A wanted longitudinal speed of sound sought among crystals of space group I-4m2

To identify which of 12 crystals of space group I-4m2 reaches a longitudinal speed of sound of 5.551 km/s, within 0.200 km/s, the candidates are calculated in turn with PBEsol in VASP.

Known values of the mean atomic mass are given for all candidates in the following table.

```
candidate    mean atomic mass (u)
ScTaGe2O8                    41.6
Ga2BAsP2                     47.9
AlIn2As2P                    72.9
In2BP3                       55.6
In5SbAs4                     99.6
GaIn2Sb2P                    95.6
In2BAsP2                     62.9
Ga3AsP2                      57.7
MnTe                         91.3
Al2BAsP2                     33.6
Zn2HgTe2Se                  110.9
Mg2Zn2CdTe5                  93.0
```

Earlier results for crystals of space group I-4m2 show that a higher mean atomic mass mostly goes with a lower longitudinal speed of sound. This is used to guide the choice.

The first candidate is Mg2Zn2CdTe5, for which a longitudinal speed of sound of 3.588 km/s is obtained. This is too low, so a crystal with a lower mean atomic mass is taken next: Ga3AsP2, with 57.7 u. It gives 5.643 km/s. The crystal sought is thus found after two runs.